The formation energy of crystals of space group P-4m2 and the choice of a suitable crystal

From 12 crystals of space group P-4m2, a crystal is to be identified whose formation energy is −0.186 eV/atom, within 0.040 eV/atom. The formation energy is obtained one candidate at a time from r2SCAN calculations in VASP.

The mean atomic mass is known for every candidate and is given in the following table.

```
candidate    mean atomic mass (u)
TlCuSe2                     106.5
HfTiS4                       59.1
In3AgSe2N2                   79.8
TlCuO2                       75.0
Hf2TiVMo8                   101.9
Au8Ge3Pb                    166.7
LiIn3P2Te2                   83.6
Ga2SbAs                      84.0
In3CuSb2Te2                 113.3
Fe3Pd3Pt2                   109.6
HfTiSe4                      90.4
TlCuS2                       83.0
```

Since earlier results for crystals of space group P-4m2 show that a higher mean atomic mass mostly accompanies a higher formation energy, this relation serves as a guide in choosing among the candidates.

The first candidate is LiIn3P2Te2, whose formation energy comes out as −0.560 eV/atom. As the value falls short of the target, the next candidate should have a higher mean atomic mass. This is Fe3Pd3Pt2, at 109.6 u, which gives −0.205 eV/atom. This lies within the tolerance, and the crystal is accordingly the one sought.